This search targets a mean nearest-neighbour distance of 1.983 Å (within 0.001 Å) for ZrHf2TiO8 (P-42m) by varying the strain along [110] under uniaxial stress. All runs use PBEsol in VASP 6.6.1. Only the settings -3, -2, -1 and 0 % could be computed, so the answer has to be chosen from among them.

My first run, at -3 %, gives 1.980 Å. At this point my result was too low. It is known that stretching a crystal usually moves its atoms apart, so the next setting I chose was -1 %, and it yielded 1.986 Å. Following a straight line through the last two runs, the target should lie near -2.0 %. The nearest available setting, -2 %, gives 1.983 Å. The result agrees with 1.983 Å within the tolerance, which concluded the search. In total I made three runs.